Searching point defects in crystals that contain tantalum for a chosen defect formation energy

Which of 9 point defects in crystals that contain tantalum has a defect formation energy of 3.3 eV, within 0.2 eV? The defect formation energy is calculated with MACE-MPA-0 in MACE, one candidate at a time. Earlier calculations already give the maximum shift of a host atom of each candidate. The table below lists them.

| candidate | crystal structure | defect | max. shift of a host atom (Å) |
|---|---|---|---|
| TaNb7As2P6 | Cm | P vacancy (site 1 of 6), cell of 31 atoms | 0.05 |
| ZrTaC2 | P4/mmm | Ta-on-Zr antisite, cell of 32 atoms | 0.05 |
| LiTaO3 | R-3 | Ta interstitial, cell of 41 atoms | 2.10 |
| YTaO4 | P2/c | O vacancy (4-fold site), cell of 23 atoms | 0.10 |
| TaNbN2 | P-6m2 | B interstitial, cell of 37 atoms | 0.09 |
| TaAl | P4/mmm | Al-on-Ta antisite, cell of 32 atoms | 0.07 |
| Ta2O5 | C2/m | O vacancy (site 2 of 3), cell of 27 atoms | 0.36 |
| TaNbAsP | Imm2 | As-on-P antisite, cell of 36 atoms | 0.05 |
| HfTaNbC3 | I4mm | Ta-on-Hf antisite, cell of 30 atoms | 0.04 |

In earlier results for point defects in crystals that contain tantalum, those with a larger maximum shift of a host atom mostly had a higher defect formation energy. This rule shapes which candidate comes next.

First up is the Al-on-Ta antisite in TaAl, with a result of 0.4 eV.

That is too low, so the next candidate should have a larger maximum shift of a host atom. The choice is the O vacancy in YTaO4, whose maximum shift of a host atom is 0.10 Å. It gives 6.2 eV.

That is too high, so the next candidate should have a smaller maximum shift of a host atom. The choice is the B interstitial in TaNbN2, whose maximum shift of a host atom is 0.09 Å. It gives 3.2 eV.

This crystal matches 3.3 eV closely enough. The search is over.